Here we search 15 crystals of space group P-4m2 for one with a maximum zone-centre phonon frequency without LO shift of 552 cm⁻¹, with a tolerance of 20 cm⁻¹. Each step is an LDA calculation in VASP for a single candidate. Here is the mean nearest-neighbour distance for each candidate, as found in earlier calculations.

| candidate | mean nearest-neighbour distance (Å) |
|---|---|
| In2PN | 2.275 |
| LaTaO4 | 2.151 |
| TaAlO4 | 1.902 |
| ZnHgSe2 | 2.480 |
| Si3C | 2.043 |
| SiPbS4 | 2.339 |
| B2SbAs | 2.128 |
| Al2SbP | 2.459 |
| Al2PN | 2.046 |
| GaAlP2 | 2.346 |
| CdZnS2 | 2.358 |
| InAgSe2 | 2.572 |
| Si2GeSn | 2.462 |
| ZrHfSe4 | 2.644 |
| CdHgS2 | 2.507 |

Among crystals of space group P-4m2, earlier results show that the maximum zone-centre phonon frequency without LO shift is mostly lower when the mean nearest-neighbour distance is larger. This guides our choice of candidate.

We start with ZrHfSe4. The calculation gives 235 cm⁻¹.

We are below the target, so we go to In2PN, whose mean nearest-neighbour distance of 2.275 Å is smaller. This gives 443 cm⁻¹.

A linear estimate from the last two results suggests a mean nearest-neighbour distance of about 2.082 Å. Among the crystals still left, Al2PN is nearest, at 2.046 Å. Its result is 546 cm⁻¹.

This is within the tolerance of the target, so this crystal is the one we were looking for.